A value of the thickness of a film with (110) faces is looked for at which the band gap of LiBO2 (I-42d) lies within 0.02 eV of 5.04 eV. The calculations are done in Quantum ESPRESSO 7.5 with PBE. For this question, the settings at which runs can be carried out are 4.5, 6, 7.4 and 8.9 Å, and no others.

At 8.9 Å, the first run gives 5.49 eV. A value that is too high was found at the first setting, which lies at the edge of the available range. All remaining candidates are on one side of it. 7.4 Å is therefore chosen, and the result is 5.44 eV. The direction of the last step was correct, but a larger change is needed. The calculation is therefore repeated at 4.5 Å, and 5.05 eV is found. This is within the tolerance, so the search is complete.